A target Young's modulus among crystals that contain selenium

Which of 11 crystals that contain selenium has a Young's modulus of 18 GPa, within 1 GPa? To find out, we calculate the Young's modulus with MACE-MPA-0 in MACE, one candidate at a time.

The following table gives, for each candidate, the volume per atom found in earlier calculations.

| candidate | volume per atom (Å³) |
|---|---|
| CaSeO4 (P6_222) | 17.2 |
| Pb3SeS2 (P-3m1) | 28.3 |
| Al4FeHgSe8 (F-43m) | 22.6 |
| Ge4Te3Se (R3m) | 27.3 |
| Bi2Sb2Te3Se3 (Pm) | 32.3 |
| Pb5SeS4 (C2/m) | 27.9 |
| Pb4SeS3 (Pm-3m) | 28.1 |
| Ni4Te3Se (P-3m1) | 18.0 |
| MgZn5Se6 (P3m1) | 24.3 |
| Cu3AsSe4 (P-43m) | 22.3 |
| Cd2Pb3Te4Se (R-3m) | 31.6 |

To choose among the candidates, we relied on a trend seen in earlier results for crystals that contain selenium: a larger volume per atom mostly goes with a lower Young's modulus. Our first choice is Cu3AsSe4, with a calculated Young's modulus of 35 GPa. Since we are above the target, we look for a larger volume per atom. For Ge4Te3Se it is 27.3 Å³, and the result is 38 GPa. Against the rule of thumb, Ge4Te3Se takes us further from the target. The volume per atom is clearly not the whole story, but the search goes on. Since we are above the target, we look for a larger volume per atom. For Bi2Sb2Te3Se3 it is 32.3 Å³, and the result is 18 GPa. That matches the target of 18 GPa, and so this crystal is the one sought. The search took three runs in total.